This search looks among 13 crystals that contain gallium for a maximum zone-centre phonon frequency without LO shift of 308.29 cm⁻¹ within 10.00 cm⁻¹. Candidates are taken one by one, and each is calculated with PET-OMat-S in UPET 0.3.1. The following table collects the volume per atom of the candidates, as obtained in earlier calculations.

\begin{tabular}{lr}
\hline
candidate & volume per atom (Å³) \\
\hline
Al3GaS6 (R3) & 17.8 \\
Ga3In2N5 (R3m) & 13.5 \\
AlGa6Sb7 (Cm) & 30.0 \\
ScGaBN3 (P-3m1) & 11.0 \\
AlGaBiP (Pmm2) & 26.6 \\
Ga2NiSe4 (I-42m) & 24.2 \\
Al3Ga2SbAs4 (I-4m2) & 24.9 \\
Al2Ga3In3P8 (P3m1) & 22.9 \\
Al2Ga3Sb2As3 (R3m) & 26.3 \\
Ga2FeO4 (spinel) & 11.1 \\
LiGaTe2 (R3m) & 30.8 \\
AlGa2In3As6 (P31m) & 26.7 \\
AlGaRu4O8 (F-43m) & 11.0 \\
\hline
\end{tabular}

The choice is guided by earlier results for crystals that contain gallium, in which a larger volume per atom mostly goes with a lower maximum zone-centre phonon frequency without LO shift.

Ga2FeO4 is the first candidate. Its result is 668.31 cm⁻¹.

This is too high, so we move to a crystal with a larger volume per atom: Al3Ga2SbAs4, with 24.9 Å³. It gives 366.06 cm⁻¹.

A linear estimate from the last two results places the target near a volume per atom of 27.5 Å³. The nearest remaining candidate is AlGa2In3As6 (26.7 Å³), which yields 315.96 cm⁻¹.

That is within the tolerance, so the search ends with this crystal.